We now ask at which pressure the density of Sr2ScVO6 (P4/mmm) reaches 5.059 g/cm³, to within 0.009 g/cm³, and we answer this with calculations using PBEsol in SIESTA. Here the choice is limited: a run can be performed at 0, 2, 4 and 6 GPa, and at no other setting.

Starting at 0 GPa, we obtain 4.998 g/cm³. We know that pressure raises the density. With the current value too low, this points us toward 4 GPa, and the run there gives 5.117 g/cm³. By a linear estimate from the last two runs, the target should lie at about 2.1 GPa. The run at 2 GPa, the nearest setting available, gives 5.059 g/cm³. This meets the target of 5.059 g/cm³ within the tolerance, which brings the search to an end.